Density of Cd2SnO4 (Pbam) as a function of biaxial strain in the (100) plane

Which biaxial strain in the (100) plane gives Cd2SnO4 (Pbam) a density of 7.79 g/cm³, to within 0.02 g/cm³? Calculations with PBEsol in VASP 6.6.1 are used to find out. Consider only -2.4, -1.2, 0, +1.2 and +2.4 %, since runs at any other setting are not possible here.

We begin at +1.2 % and obtain 7.49 g/cm³. The value so far is too low. Since stretching a crystal usually lowers its density, the next setting is 0 %. It gives 7.59 g/cm³.

A straight line through the last two runs reaches the target at about -2.4 %. The nearest available setting is -2.4 %, which gives 7.79 g/cm³. The tolerance is satisfied, and the search is complete.